Finding the right biaxial strain in the (001) plane for the band gap of Re2MoSe4 (P1)

We looked for the biaxial strain in the (001) plane that brings the band gap of Re2MoSe4 (P1) to 1.19 eV, with a tolerance of 0.01 eV, using r2SCAN in VASP. The calculations could be done at -1.6, -0.8, 0, +0.8 and +1.6 % only.

The run at 0 % comes out at 1.24 eV.

This is too high, and one run cannot tell us which way to go, so we tried −1.6 % next. It gives 1.14 eV.

A straight line through the last two runs reaches the target at about −0.80 %. The nearest setting we can use is −0.8 %, and it gives 1.19 eV.

This is close enough to 1.19 eV, and we are done after three runs.

Here are all of the runs from this section, listed in the order they were carried out.

\begin{tabular}{lr}
\hline
strain (\%) & band gap (eV) \\
\hline
0 & 1.24 \\
-1.6 & 1.14 \\
-0.8 & 1.19 \\
\hline
\end{tabular}